I ran PBEsol in VASP to find the shear strain between [001] and [110] at which Tl (fcc) reaches a Fermi velocity of 11.49 ×10⁵ m/s. The tolerance was 0.01 ×10⁵ m/s. The settings available to me are 0, +1.5, +3 and +4.5 %, and nothing in between.

Starting at +4.5 %, I got 11.45 ×10⁵ m/s. My first run sat at the very end of the available settings. Its value came out too low. So the search can only move in one direction. I ran +1.5 % next. The result is 11.56 ×10⁵ m/s. A linear estimate through the last two runs points to about +3.4 %. +3 % is the nearest setting available, and it gives 11.51 ×10⁵ m/s. No setting meets the tolerance. +3 % and +4.5 % are neighbours, and the target of 11.49 ×10⁵ m/s falls between their results. Both miss it by too much. The nearest is +3 % at 11.51 ×10⁵ m/s. Interpolating linearly, the target would be reached near +3.5 %.